The question is which thickness of a film with (010) faces brings the ionisation energy of AlGa2InP4 (Cm) to 5.78 eV, within 0.02 eV. Calculations with PBEsol in VASP answer it. The set of possible settings is limited to 3.9, 5.9, 7.8 and 9.8 Å.

Run one is at 9.8 Å. It gives 5.45 eV. The first setting lay at the edge of the range. The resulting value was too low. The search could only continue in one direction. It continued with 5.9 Å. The value there is 5.63 eV. The value improved but still misses the target. The search moves on to 3.9 Å and gets 5.79 eV. This is close enough to 5.78 eV. The search is complete.